The question considered here is at which biaxial strain in the (001) plane the volume per atom of CdAsTe3 (C2/m) reaches 29.380 Å³, to within 0.070 Å³. It is answered by calculations with PBE+D3(BJ) in GPAW. It should be understood that results can be obtained solely at -3, -2, -1 and 0 %.

Starting at 0 %, one obtains 30.715 Å³. The next run uses −1 % and gives 30.271 Å³. This setting was chosen because the value so far was too high, and stretching a crystal usually gives it more volume.

A straight line through the last two runs reaches the target at about −3.0 %. The nearest available setting is −3 %, which gives 29.384 Å³. This value lies within the tolerance, so no further runs are needed.

For reference, every run is collected below in the order of execution.

| strain (%) | volume per atom (Å³) |
|---|---|
| 0 | 30.715 |
| −1 | 30.271 |
| −3 | 29.384 |